### Selection of a crystal with a chosen Debye temperature from crystals that contain germanium

Among 11 crystals that contain germanium, one is sought whose Debye temperature equals 374 K to within 20 K. Candidates are calculated one by one with PBEsol in VASP. Known values of mean atomic mass for the candidates are listed below.

| candidate | structure | mean atomic mass (u) |
|---|---|---|
| Mg8Si3Ge | Pm-3m | 29.28 |
| Ge2PbTe3 | P-3m1 | 122.54 |
| LiGeBSe4 | I-4 | 58.04 |
| Li8GeO6 | R-3 | 14.94 |
| HfGe2SnO8 | I-4m2 | 47.54 |
| Ti4Ni4Si3Ge | P-43m | 48.59 |
| SrGe2PbO6 | Fm-3m | 53.61 |
| Mg2TiGeO6 | C2/m | 26.51 |
| Si3Ge | Cmcm | 39.22 |
| Si5GeSn2 | Amm2 | 56.31 |
| Mg3Si2GeP3N3 | P31m | 28.05 |

In earlier results for crystals that contain germanium, the mean atomic mass and the Debye temperature mostly move in opposite directions: a higher mean atomic mass comes with a lower Debye temperature. The search uses this.

Starting with LiGeBSe4, the result is 236 K. The value lies below the target. Next comes Mg8Si3Ge, which has a lower mean atomic mass, namely 29.28 u, and gives 519 K. The last two results, taken on a straight line, point to a mean atomic mass near 44.02 u. The next candidate is therefore HfGe2SnO8, at 47.54 u, which gives 515 K. This is too high, so a crystal with a higher mean atomic mass is next: Si5GeSn2, with 56.31 u. It gives 385 K. The target was 374 K. This crystal meets it within the tolerance, so the search stops here.